# Screening crystals of two elements for a target Drude plasma energy

The question is which of 11 crystals of two elements has a Drude plasma energy of 8.466 eV, within 0.200 eV. I calculate the Drude plasma energy with PBE in VASP, one candidate at a time.

The table below lists the Fermi velocity of each candidate from earlier calculations.

| candidate | structure | mean Fermi velocity (×10⁵ m/s) |
|---|---|---|
| AlSb | I4_1/amd | 10.3 |
| Ir2P | antifluorite | 9.7 |
| VPd3 | I4/mmm | 2.9 |
| CoRh | WC type | 3.5 |
| BeCo | CsCl type | 3.5 |
| Al3Cu | P4/mmm | 11.1 |
| VFe | CsCl type | 2.9 |
| InP | rock salt | 7.0 |
| SnP | I4mm | 13.0 |
| CaPd | CsCl type | 6.5 |
| VNi3 | I4/mmm | 2.6 |

For crystals of two elements, earlier results link a higher Fermi velocity to a higher Drude plasma energy in most cases. That guided which candidate I took.

I began with CoRh. Its Drude plasma energy comes out as 6.285 eV. Since the result is below the target, I picked a crystal with a higher Fermi velocity: InP, at 7.0 ×10⁵ m/s. It gives 6.400 eV. That is too low, so the next candidate should have a higher Fermi velocity. I chose Al3Cu, whose Fermi velocity is 11.1 ×10⁵ m/s. It gives 9.400 eV. A linear estimate from the last two results points to a Fermi velocity near 9.8 ×10⁵ m/s. The closest remaining crystal is Ir2P, at 9.7 ×10⁵ m/s, which gives 7.583 eV. The straight line through the last two results meets the target near a Fermi velocity of 10.4 ×10⁵ m/s, so I ran AlSb, whose Fermi velocity of 10.3 ×10⁵ m/s is the closest left. It gives 8.443 eV. That matches the target of 8.466 eV, and the search ends after five runs.